We look for a volume per atom of 11.38 Å³, within 0.30 Å³, among 14 crystals that contain iron. Each candidate gets its own PBE calculation in VASP. The mean atomic mass is known for every candidate. It is given below:

| candidate | structure | mean atomic mass (u) |
|---|---|---|
| MnFe2CoPt2 | P2/m | 103 |
| TiFe3B4 | Pm | 32 |
| MgFeF4 | Cmmm | 26 |
| Sc2CrFeB4 | Pmmn | 30 |
| MnFe2 | Fmmm | 56 |
| Nb2Fe3Si | P-3m1 | 64 |
| AlFe3C | Pm-3m | 41 |
| Ti4Fe6CoGe6 | Im-3m | 60 |
| Er2Ti6In15Fe7 | C2 | 91 |
| ZrInFeAu | P4mm | 115 |
| MnFeP | P4/nmm | 47 |
| TlFe3Sn | Pnma | 98 |
| Ca3AlFe2Si3 | P6_3/mmc | 38 |
| CaFe4P2 | P4_2/mnm | 46 |

The choice is guided by earlier results. For crystals that contain iron, a higher mean atomic mass mostly means a larger volume per atom.

The first candidate is TlFe3Sn. Its volume per atom comes out at 16.59 Å³. Since the result is too high, the next choice is MnFe2, with a lower mean atomic mass of 56 u. The calculation gives 11.20 Å³. This crystal is the one we were looking for. The search ends after two runs.